The goal is a maximum atomic spin moment of 4.0 μB, within 0.1 μB. There are 9 crystals that contain tellurium to choose from, and each is calculated with LDA in CP2K only when needed. The crystal structures were relaxed beforehand with PBEsol, a different method from the one used for these values. The table below lists the density of states near the Fermi level of every candidate, taken from earlier calculations.

<table>
<tr><th>candidate</th><th>structure</th><th>DOS within 0.2 eV of the Fermi level (states/eV per atom)</th></tr>
<tr><td>VAgTe2</td><td>R-3m</td><td>0.91</td></tr>
<tr><td>MnCrTe2</td><td>P-3m1</td><td>0.62</td></tr>
<tr><td>Cr2TeSe</td><td>Amm2</td><td>0.68</td></tr>
<tr><td>GaIn2FeTe6</td><td>P-6m2</td><td>0.87</td></tr>
<tr><td>Cr2SbTe</td><td>P-6m2</td><td>0.59</td></tr>
<tr><td>MnTe</td><td>NiAs type</td><td>0.30</td></tr>
<tr><td>Cr2Te3</td><td>R-3</td><td>0.33</td></tr>
<tr><td>MnHgTeSe</td><td>P3m1</td><td>0.11</td></tr>
<tr><td>ZnCrTe2</td><td>R-3m</td><td>0.45</td></tr>
</table>

In earlier results for crystals that contain tellurium, crystals with a higher density of states near the Fermi level mostly show a smaller maximum atomic spin moment. That is the rule used here to select candidates.

First, VAgTe2 is calculated, giving 2.5 μB.

The result is too low, so the search moves to a lower density of states near the Fermi level. For MnCrTe2, with 0.62 states/eV per atom, the value is 4.0 μB.

This crystal matches the target of 4.0 μB within the tolerance, so it is the one we were looking for.